# Finding the biaxial strain in the (10-10) plane that gives MnCdAsCl (R3m) a chosen volume per atom

The aim is to find the biaxial strain in the (10-10) plane that brings the volume per atom of MnCdAsCl (R3m) to 27.30 Å³, to within 0.04 Å³. Calculations use PET-OMat-S in UPET. We can run at -2, -1, 0, +1 and +2 % only.

First, at 0 %: 27.74 Å³. It is known that stretching a crystal usually gives it more volume. As the current value is too high, the search moves to -1 % and obtains 27.51 Å³. A straight line through the last two runs reaches the target at about -1.9 %. The nearest available setting is -2 %, which gives 27.28 Å³. That is close enough to the target of 27.30 Å³, and the search stops here.